This page records a search for the pressure that gives AlGa2InSb4 (Pmm2) a lattice parameter a of 4.316 Å, within 0.007 Å. All runs were made with r2SCAN in the unnamed plane-wave code. Only the settings 0, 2, 4 and 6 GPa can be used for the runs.

A first run at 0 GPa gives 4.416 Å.
It is known that pressure usually shortens the lattice parameters. With the current value too high, the search was therefore moved to 4 GPa, which gave 4.318 Å.
The target of 4.316 Å is reached within the tolerance. No further settings were tried.